The band gap of AlGaIn2N4 (P3m1) depends on the strain along [0001] under uniaxial stress. We look for the strain along [0001] under uniaxial stress that gives 0.33 eV, within 0.02 eV. For this we run PBEsol calculations in VASP 6.6.1. Settings in between cannot be run. The allowed settings are -2.4, -1.2, 0, +1.2 and +2.4 %.

At 0 %, the first run gives 0.41 eV. We are above the target. With one run, the trend is unknown. The next run is at −1.2 % and gives 0.49 eV. The last two runs give a linear estimate of about +1.2 %. The nearest available setting is +1.2 %. There we get 0.32 eV. The tolerance is met. The search took three runs in total.